## Among crystals that contain gallium, a crystal with the right formation energy

The task is to pick out, among 11 crystals that contain gallium, one with a formation energy of -1.4774 eV/atom, within 0.1000 eV/atom. Each candidate is calculated in turn with vdW-DF-cx in SIESTA 5.4.2. Earlier calculations already provide the volume per atom of each candidate, listed in the table below.

```
candidate,volume per atom (Å³)
AlGaO3 (Cm),10.147
Al3GaO6 (R3),9.003
Sc2AlGaN4 (P4/mmm),10.355
Sc2GaInS6 (R3),20.739
MgAlGaO4 (Imma),10.257
GaS (zinc blende),25.667
LiGaO2 (Cmmm),11.502
GaIn3N4 (P3m1),14.972
VGa (P4/mmm),13.773
TiGa3O6 (R3),10.270
GaIn3Se6 (R3),25.338
```

In earlier calculations on crystals that contain gallium, a larger volume per atom has mostly been accompanied by a higher formation energy, which gives the search a sensible direction. For GaS, the first crystal tried, the result is -0.3302 eV/atom. Since the value is above the target, the search moves to a crystal with a smaller volume per atom, namely Sc2GaInS6 (20.739 Å³), which gives -1.4790 eV/atom. This is within the tolerance of the target value, so this crystal is the answer.